The task is to find the biaxial strain in the (001) plane at which the density of InP (zinc blende) reaches 4.49 g/cm³, within 0.01 g/cm³. PBE calculations in VASP provide the answer. We can run calculations only at -1, 0, +1 and +2 %.

The first run, at +1 %, gives 4.54 g/cm³. The current result is too high, and stretching a crystal usually lowers its density. The search therefore tries +2 % next and obtains 4.50 g/cm³. This is close enough to 4.49 g/cm³ to meet the tolerance, so no further runs follow.